**Si3GeSn2 (I-4m2): choosing the pressure to reach a given lattice parameter a**

I searched for the pressure at which the calculated lattice parameter a of Si3GeSn2 (I-4m2) equals 4.1274 Å within 0.0030 Å. All runs used PBE in CP2K. I could run the calculations only at the following settings: 0, 1, 2 and 3 GPa.

The starting point was 2 GPa, where the value came out as 4.1466 Å. The last result was too high, and because pressure usually shortens the lattice parameters, the following run used 3 GPa. It returned 4.1267 Å. Since this value lies within the tolerance, no further runs were needed, and the search took two runs in total.